# Which of the crystals that contain copper has the wanted bulk modulus

Using SevenNet-0+D3(BJ) in SevenNet 0.13.0, candidates among 12 crystals that contain copper are calculated one by one until one has a bulk modulus within 3.0 GPa of 144.3 GPa. For each candidate, earlier calculations provide the volume per atom:

```
candidate	volume per atom (Å³)
In4Cu3AgS8 (C2)	21.7
CuBSeS (P-4)	15.1
CuInS2 (Ama2)	20.8
GaCuS2 (Ama2)	18.4
YIn2Cu3O6 (C2/m)	14.4
GaInCu2O4 (P-3m1)	12.5
In2CuAgS4 (Ama2)	22.6
Cu2WP2Cl2 (Fmm2)	21.9
TaCuO3 (R-3c)	11.1
GaInCu2O4 (Pmma)	12.6
ScGa2Cu3O6 (C2/m)	11.7
GaCuS2 (Amm2)	18.6
```

Guide for the choice: in earlier results for crystals that contain copper, the bulk modulus is mostly lower where the volume per atom is larger.

Candidate one, TaCuO3, has a bulk modulus of 218.4 GPa. That is too high, so a crystal with a larger volume per atom comes next: GaCuS2 (Ama2), with a volume per atom of 18.4 Å³. It gives 73.1 GPa. A straight line through the last two results puts the target at a volume per atom of about 14.8 Å³. Of the crystals left, CuBSeS comes nearest (15.1 Å³) and gives 105.6 GPa. From the last two results, a linear estimate points to a volume per atom of about 11.2 Å³. Of the remaining crystals, ScGa2Cu3O6, at 11.7 Å³, is nearest. It gives 142.0 GPa. Match found. The search is complete after four runs.